At which biaxial strain in the (10-10) plane does the mean nearest-neighbour distance of Ti3Nb2N5 (R-3m) reach 2.1194 Å, within 0.0020 Å? This was determined by PET-MAD-S 1.6 calculations in UPET. Results can be obtained at -3.6, -2.4, -1.2 and 0 %, but not at intermediate or further settings.

The value obtained at 0 %, the starting point, is 2.1449 Å. The result up to this point is too high. Given that stretching a crystal usually moves its atoms apart, the setting -2.4 % is taken next, and it gives 2.1206 Å. The tolerance is satisfied with this run, which concludes the search after two runs.